Among 11 films that contain phosphorus, a crystal is sought whose ionisation energy lies within 0.08 eV of 5.89 eV. The ionisation energy is obtained candidate by candidate from r2SCAN calculations in the unnamed code. Earlier calculations give the following values of the mean nearest-neighbour distance for the candidates.

| candidate | crystal structure | film | mean nearest-neighbour distance (Å) |
|---|---|---|---|
| LaZnPO(100) | P4/nmm | 12.0 Å | 2.3515 |
| AlGa2In3P6(100) | C2 | 6.0 Å | 2.3868 |
| In5AsP3N(010) | Imm2 | 6.1 Å | 2.4325 |
| In5P3N2(11-20) | R3m | 5.8 Å | 2.2782 |
| NaSnP(11-20) | P6_3mc | 9.8 Å | 2.6637 |
| Al2SbP(11-20) | P3m1 | 6.1 Å | 2.4132 |
| ScPO4(100) | I-4 | 5.7 Å | 1.6070 |
| GaAlP2(11-20) | P3m1 | 7.6 Å | 2.3190 |
| Ba2Sr2P2O(100) | I4/mmm | 12.1 Å | 2.7658 |
| Ga4SbAsP2(11-20) | R3m | 10.2 Å | 2.3922 |
| InB3Sb2P2(11-20) | R3m | 7.4 Å | 2.1111 |

Earlier results for films that contain phosphorus show that those with a larger mean nearest-neighbour distance mostly have a lower ionisation energy, and this guides the choice of candidates.

1. The search started from Al2SbP(11-20), for which the calculated ionisation energy is 5.34 eV.
2. Because the result is too low, a candidate with a smaller mean nearest-neighbour distance followed, namely GaAlP2(11-20) with 2.3190 Å. The calculated value is 5.93 eV.

The result matches the target of 5.89 eV, so this is the crystal that was looked for.